Finding the biaxial strain in the (10-10) plane at which SrAuBi (P6_3/mmc) reaches a target density

Sought: the biaxial strain in the (10-10) plane that brings the density of SrAuBi (P6_3/mmc) to 8.931 g/cm³, within 0.010 g/cm³. Each run uses PBE in SIESTA 5.4.2. Runs are restricted to -1, -0.5, 0, +0.5 and +1 %, and the search is confined to these settings.

Starting at +0.5 %, the result is 8.755 g/cm³. It is known that stretching a crystal usually lowers its density. Because the current value is too low, the next run used 0 % and obtained 8.813 g/cm³.

By a straight line through the last two runs, the target lies at about −1.02 %. Taking the nearest setting, −1 %, the result is 8.930 g/cm³. This is within the tolerance. The search is complete after three runs.

For reference, the runs described so far are listed below in the order of their execution.

\begin{tabular}{lr}
\hline
strain (\%) & density (g/cm³) \\
\hline
0.5 & 8.755 \\
0 & 8.813 \\
-1 & 8.930 \\
\hline
\end{tabular}